## Target mean nearest-neighbour distance for Ta2As3P (Cm) and the strain along [001] under uniaxial stress that yields it

The mean nearest-neighbour distance of Ta2As3P (Cm) depends on the strain along [001] under uniaxial stress. Which strain along [001] under uniaxial stress gives 2.5508 Å, within 0.0008 Å? PBEsol calculations in the unnamed plane-wave code are used to find out. Runs are available only at -2, -1, 0, +1 and +2 %.

First run: -1 %, giving 2.5581 Å. The value is too high, and stretching a crystal usually moves its atoms apart. So -2 % comes next. It gives 2.5511 Å. This meets the target of 2.5508 Å. No further runs.